## Which of the crystals that contain selenium meets a target band gap

Target: a band gap of 3.2 eV, within 0.1 eV. Candidates: 12 crystals that contain selenium. Method: G0W0@PBEsol in VASP 6.6.1, one candidate per run. The crystal structures were relaxed beforehand with PBEsol.

The mean atomic mass is already known for every candidate:

```
candidate,mean atomic mass (u)
MgZnTeSe (Pmm2),74
Mg2TeSe (P-4m2),64
VCu3Se2S2 (Cmm2),58
Zn2TeSe (P-4m2),84
LiAsSe2 (Cc),60
OsSe2 (Pnnm),116
Sn4TeSeS2 (Pm),93
BaTiSe3 (P3m1),84
K2Se (antifluorite),52
CaY2Te2Se2 (P2/m),90
Zn2Hg2SeS3 (P3m1),88
Ca2TeSe (P4/mmm),72
```

Earlier results for crystals that contain selenium show that a higher mean atomic mass mostly goes with a smaller band gap. This guides the choice.

The search starts with Zn2TeSe, which gives 1.8 eV.

This is too low, so the next candidate has a lower mean atomic mass: Mg2TeSe, at 64 u. It gives 3.1 eV.

With this result, the crystal sought is found after two runs.